Target: a band gap of 0.59 eV, within 0.03 eV. The candidates are 11 crystals that contain scandium. Their band gap is calculated one by one with LDA in SIESTA. The structures used here come from an earlier relaxation with rVV10. For all candidates, the mean atomic mass is known in advance. The values follow.

| candidate | structure | mean atomic mass (u) |
|---|---|---|
| ScB2N3 | C2/m | 18 |
| ScB2N3 | R32 | 18 |
| ScBiSb2Te6 | Cm | 126 |
| ScGe2SbS5 | P3m1 | 52 |
| ScB5N6 | P-6m2 | 15 |
| ScBN2 | Cm | 21 |
| ScBN2 | Amm2 | 21 |
| ScBN2 | Pmma | 21 |
| ScGe2SbTe5 | P3m1 | 106 |
| ScGaGe2Te5 | P3m1 | 100 |
| Sc2Ge2Se5 | P-3m1 | 70 |

The candidates are crystals that contain scandium. For such crystals that contain scandium, earlier results link a higher mean atomic mass with a larger band gap in most cases. The choice relies on this link.

1. The first candidate is ScGaGe2Te5. Its band gap comes out at 0.00 eV.
2. The value falls short. A higher mean atomic mass should help. ScBiSb2Te6 has 126 u and gives 0.57 eV.

This crystal is the one sought. The search ends.